Using PBEsol in VASP, the ionisation energy is calculated for candidates from 13 films with (100) faces in turn until one lies within 0.07 eV of 5.26 eV.

For each candidate, the band gap from earlier calculations is given below.

| candidate | crystal structure | film | band gap (eV) |
|---|---|---|---|
| BaPbO3(100) | I4/mcm | 6.0 Å | 0.899 |
| IrSbTe(100) | Pca2_1 | 12.8 Å | 0.174 |
| Mg2Sn3O8(100) | C2/m | 14.8 Å | 2.455 |
| MgSiO3(100) | Pnma | 4.9 Å | 3.334 |
| HfSnS4(100) | P2_1 | 18.6 Å | 0.621 |
| BaSrZr2O6(100) | I-42m | 8.7 Å | 3.572 |
| In3As2N(100) | I-4m2 | 4.1 Å | 0.215 |
| MgHg2Te3(100) | I-4m2 | 6.9 Å | 1.058 |
| ZrSeO(100) | P4/nmm | 3.6 Å | 1.264 |
| Sr4Sb2O(100) | I4/mmm | 4.9 Å | 0.828 |
| BaSrHfTiO6(100) | I-4 | 8.5 Å | 2.809 |
| Al2GaAs3(100) | Imm2 | 8.0 Å | 1.015 |
| Ta2O5(100) | Pmmn | 3.8 Å | 2.941 |

The choice is guided by earlier results for films with (100) faces: a higher ionisation energy is mostly found where the band gap is larger.

1. The first calculation, for MgSiO3(100), yields an ionisation energy of 5.99 eV.
2. Above target. Next is Mg2Sn3O8(100), chosen for its smaller band gap (2.455 eV), with the result 6.42 eV.
3. The result for Mg2Sn3O8(100) moved away from the target, against the rule of thumb, so band gap alone does not decide the outcome. The search continues. Since the value is above the target, a crystal with a smaller band gap is chosen next. This is Al2GaAs3(100) (1.015 eV), which gives 5.26 eV.

The value falls inside the tolerance. This is the crystal the search was for.